The aim is to find the pressure that brings the density of Cu5Ir (R-3m) to 11.01 g/cm³ within 0.02 g/cm³, using PBEsol calculations performed in GPAW 26.7.0. The available runs are restricted to the settings 0, 1.5, 3 and 6 GPa.

A first calculation at 0 GPa gives 10.91 g/cm³. It is known that pressure raises the density. With the present value too low, the appropriate next setting is 1.5 GPa, and it gives 11.01 g/cm³. This meets the target within the tolerance, and the search is concluded.